# Searching crystals that contain molybdenum for a target formation energy

We look for a crystal among 13 crystals that contain molybdenum whose formation energy is -2.754 eV/atom, to within 0.100 eV/atom. Candidates are calculated one by one with vdW-DF-cx in SIESTA 5.4.2.

The following table lists the known mean atomic mass of each candidate.

| candidate | mean atomic mass (u) |
|---|---|
| WMo2Te4Se2 (P3m1) | 116 |
| CoMo2 (Fmmm) | 84 |
| WMoAs2P2 (Cm) | 82 |
| Ti2NbMoSi4 (Pmm2) | 50 |
| RuMo (WC type) | 99 |
| NaLaMgMoO6 (F-43m) | 38 |
| PtMoSe4 (P-6m2) | 101 |
| ReMo2 (Fmmm) | 126 |
| W3MoTe8 (Pm) | 139 |
| WMoO6 (P4mm) | 47 |
| LaMgTlMoO6 (F-43m) | 56 |
| RbLaMgMoO6 (F-43m) | 44 |
| RuMo (R-3m) | 99 |

In earlier results for crystals that contain molybdenum, the formation energy was mostly higher when the mean atomic mass was higher. The next candidate is chosen with this in mind. For the first candidate, RuMo (R-3m), the formation energy comes out as 0.130 eV/atom. The result lies above the target, so the search moves to a lower mean atomic mass. NaLaMgMoO6, at 38 u, gives -2.794 eV/atom. This crystal meets the target of -2.754 eV/atom, and the search stops after two runs.